I looked for the thickness of a film with (010) faces at which Al4Sb3As (Cm) has a surface energy of 0.441 J/m², within 0.002 J/m². The runs used SevenNet-0 in SevenNet. We can only run it at 4.3, 6.4, 8.6 and 10.7 Å.

First I tried 10.7 Å. The result was 0.456 J/m². The first run used a setting at one end of the range, and its value was too high. So only settings on one side are left. Next I tried 8.6 Å. It gives 0.446 J/m². Right direction, not far enough. I moved on to 4.3 Å, and got 0.368 J/m². The runs at 4.3 Å and 8.6 Å bracket the target. Next was 6.4 Å, in between. That gave 0.440 J/m². This lies within the tolerance of the target. The search took four runs.